Setting the lattice parameter c of Ga2AsP (P-4m2) through the share of Ga replaced by Hg

The task is to find the share of Ga replaced by Hg at which Ga2AsP (P-4m2) has a lattice parameter c of 5.615 Å, within 0.010 Å. I use r2SCAN+SOC calculations in the unnamed code for it. The available runs cover 0, 5, 12.5 and 25 %, with nothing in between.

The first run, at 0 %, gives 5.557 Å. A value below the target came from the very first run, which used an extreme setting. Only the settings on the opposite side are left, and 5 % is tried next, giving 5.575 Å. Going by a straight line through the last two points, the target lies at about 16.1 %. So I take 12.5 %, the nearest setting, which gives 5.613 Å. That result is close enough to 5.615 Å, and the search ends after three runs.